**Search over biaxial strain in the (0001) plane for a chosen volume per atom of AlInBi2 (R3m)**

At which biaxial strain in the (0001) plane does the volume per atom of AlInBi2 (R3m) reach 34.7 Å³, within 0.1 Å³? I answer this with PBEsol calculations in GPAW. Calculations can be run at -0.8, 0, +0.8 and +1.6 %, but not at values in between or beyond these.

The run at +1.6 % comes first and gives 35.5 Å³. So far the result has been too high. Stretching a crystal usually gives it more volume, which is why I chose +0.8 % for the next run. The result was 35.1 Å³. The straight line through the last two results crosses the target at about 0.00 %. At the nearest setting, 0 %, I get 34.7 Å³. This meets the target: 0 % gives 34.7 Å³. I needed three runs.